Among 11 crystals that contain germanium, the aim is to find one with an effective electron mass of 0.75 mₑ, within 0.02 mₑ, by calculating the effective electron mass with PBE in CP2K for one candidate after another.

The band gap of each candidate is known from earlier calculations and is listed below.

| candidate | band gap (eV) |
|---|---|
| Ge2SnS2O4 (P1) | 1.452 |
| RbKGeF6 (P3m1) | 5.747 |
| ZrGeO4 (Pmn2_1) | 1.590 |
| HfSiGeO6 (P2) | 4.359 |
| Ge3Sn3N8 (Imm2) | 0.295 |
| SiGe2Pb3C6 (P31m) | 0.713 |
| Zr3Ge3N8 (Imm2) | 0.685 |
| Sc2GeSe4 (I-4m2) | 0.499 |
| Hf2SiGeO8 (C2) | 4.599 |
| GeC2O6 (C222) | 3.877 |
| Zr3GeO8 (Amm2) | 2.395 |

Among crystals that contain germanium, a larger band gap has mostly gone with a larger effective electron mass in earlier results, and this guides the search.

The first candidate is HfSiGeO6, and its effective electron mass comes out as 0.70 mₑ.

Next, because the value is too low, comes Hf2SiGeO8, whose band gap of 4.599 eV is larger. Its result is 0.74 mₑ.

The crystal thus meets the target within the tolerance, and the search ended.